Finding the strain along [0001] under uniaxial stress that gives Si2GeC (P3m1) a chosen maximum zone-centre phonon frequency without LO shift

We want the maximum zone-centre phonon frequency without LO shift of Si2GeC (P3m1) to come to 737 cm⁻¹, within 3 cm⁻¹, and ask which strain along [0001] under uniaxial stress achieves this. The answer comes from LDA calculations in CP2K. We can carry out runs at -3.6, -2.4, -1.2 and 0 % and at no other settings.

Our first calculation is made at −3.6 %. It gives 772 cm⁻¹.

Starting at an end of the range gave a value that was too high. That leaves a single direction to search in, and the next choice is −2.4 %. It yields 757 cm⁻¹.

The last two points, joined by a straight line, reach the target at about −0.8 %. At −1.2 %, the nearest setting, the result is 739 cm⁻¹.

The search is finished, since this value is close enough to 737 cm⁻¹. It took three runs.